I searched for the strain along [11-20] under uniaxial stress at which the band gap of SrIn2As2 (P6_3/mmc) comes to 0.451 eV, with a tolerance of 0.010 eV, running HSE06 in VASP. Before these calculations, the geometries had already been relaxed with r2SCAN. My runs are limited to -3.6, -2.4, -1.2 and 0 %, with nothing in between.

I started at 0 % and got 0.167 eV.

A run at one limit of the range gave a value that is too low. The search can only move inward from there. Next comes −2.4 %, with a result of 0.375 eV.

A straight line through the last two runs reaches the target at about −3.3 %. The nearest setting I can use is −3.6 %, which gives 0.454 eV.

That is within the tolerance, so I stopped there.